We searched among 9 crystals of space group P4/mmm for one with a degree of spin polarisation near the Fermi level of 46.4 %, within 2.0 %, calculating the degree of spin polarisation near the Fermi level with vdW-DF-cx in VASP for one candidate at a time. Prior to these calculations, the crystal structures were relaxed with PBE.

Each candidate's mean atomic mass was known beforehand and is given in the table below.

```json
[
  {"candidate": "Fe5Co2Ni2Pd", "mean atomic mass (u)": 62.1},
  {"candidate": "La2AlFeO6", "mean atomic mass (u)": 45.7},
  {"candidate": "Fe2NiCu", "mean atomic mass (u)": 58.5},
  {"candidate": "Fe7CoN2", "mean atomic mass (u)": 47.8},
  {"candidate": "K2ReCl2F4", "mean atomic mass (u)": 45.7},
  {"candidate": "Fe2CoPd", "mean atomic mass (u)": 69.3},
  {"candidate": "MnFe7N2", "mean atomic mass (u)": 47.4},
  {"candidate": "Al2CoCu", "mean atomic mass (u)": 44.1},
  {"candidate": "Fe7NiN2", "mean atomic mass (u)": 47.8}
]
```

Among crystals of space group P4/mmm, earlier results indicate that a higher mean atomic mass is mostly accompanied by a higher degree of spin polarisation near the Fermi level. This relation was used to select the next candidate.

1. The first candidate, Fe2CoPd, gives a degree of spin polarisation near the Fermi level of 61.2 %.
2. This is above the target, so we turned to a crystal with a lower mean atomic mass, namely Fe5Co2Ni2Pd (62.1 u), which gives 75.0 %.
3. The value for Fe5Co2Ni2Pd departs further from the target, against the expected trend, so the mean atomic mass evidently does not determine the outcome on its own. We nevertheless continued the search. As the value lies above the target, the search continued with Fe7CoN2, which has a lower mean atomic mass of 47.8 u and gives 45.9 %.

Its value matches the target of 46.4 % within the tolerance, so this is the crystal that was sought.